### WMoSeS3 (P3m1): distance to the site's neighbours against share of S replaced by Bi

The task is to determine the share of S replaced by Bi that brings the distance to the site's neighbours of WMoSeS3 (P3m1) to 2.8975 Å, allowing a deviation of 0.0200 Å. Each run is a PBE+D3(BJ) calculation in VASP. Consider only 0, 3.7, 8.33 and 16.67 %, since runs at any other setting are not possible here.

A first calculation at 3.7 % gives 2.8293 Å. The first value lies below the target. A second run at 16.67 % is needed to find the direction, and it yields 2.9568 Å.

A straight line through the last two runs reaches the target at about 10.6 %. The nearest available setting is 8.33 %, which gives 2.8540 Å. The settings 8.33 % and 16.67 % are neighbours, and the target 2.8975 Å lies between their results, but neither result is within the tolerance. The closer of the two is 8.33 %, with 2.8540 Å. Linear interpolation between the two results reaches the target at about 11.9 %.

The following table lists each run in turn, from first to last.

| share replaced (%) | mean distance to neighbours (Å) |
|---|---|
| 3.7 | 2.8293 |
| 16.67 | 2.9568 |
| 8.33 | 2.8540 |